Which of 14 point defects in crystals that contain oxygen has a defect formation energy of 4.0 eV, within 0.5 eV? This was determined by calculating the defect formation energy of one candidate at a time in UPET with PET-OMat-S+D3(BJ).

Values of outward shift of the neighbours known from earlier calculations are listed below for each candidate:

```
candidate,crystal structure,defect,mean outward shift of neighbours (Å)
NaNbO3,R-3,"Nb vacancy, cell of 39 atoms",0.2
LiO,P-62m,"Li vacancy (site 2 of 2), cell of 35 atoms",0.1
Sc3GaO6,R-3,"Sc vacancy (site 1 of 2), cell of 39 atoms",0.1
SiO2,Ima2,"O vacancy (site 3 of 3), cell of 35 atoms",-0.3
Li7SbO6,R3,"Li vacancy (site 3 of 3), cell of 27 atoms",0.1
Mg3Zn2O5,R-3m,"Mg vacancy (site 2 of 2), cell of 39 atoms",0.1
Rh2O3,R-3c,"O vacancy, cell of 39 atoms",-0.1
Mg3ZnO4,P-42m,"Zn vacancy, −1% biaxial strain in the (001) plane, cell of 31 atoms",0.2
BiBrO,P4/nmm,"Br vacancy, cell of 23 atoms",0.0
AlIn3O6,R3,"Al vacancy, cell of 39 atoms",0.2
MgHfTa2O8,C2,"Mg-on-Ta antisite (site 1 of 2), cell of 24 atoms",0.2
RbBe2BO3F2,R32,"B vacancy, cell of 35 atoms",0.1
Mg2GeSnO6,R3,"Mg vacancy (site 1 of 2), cell of 39 atoms",0.1
MgScGaO4,R3m,"Sc vacancy, cell of 27 atoms",0.2
```

For point defects in crystals that contain oxygen, earlier results show that a larger outward shift of the neighbours mostly goes with a higher defect formation energy. This was used to guide the choice. A first calculation for the O vacancy in SiO2 yields 1.2 eV. The value is too low. A candidate with a larger outward shift of the neighbours, the Br vacancy in BiBrO at 0.0 Å, was calculated next and yields 2.8 eV. This is too low, so a crystal with a larger outward shift of the neighbours is taken next: the Li vacancy in LiO, with an outward shift of the neighbours of 0.1 Å. It gives 3.7 eV. With the target of 4.0 eV matched within tolerance, the search ends at this crystal after three runs.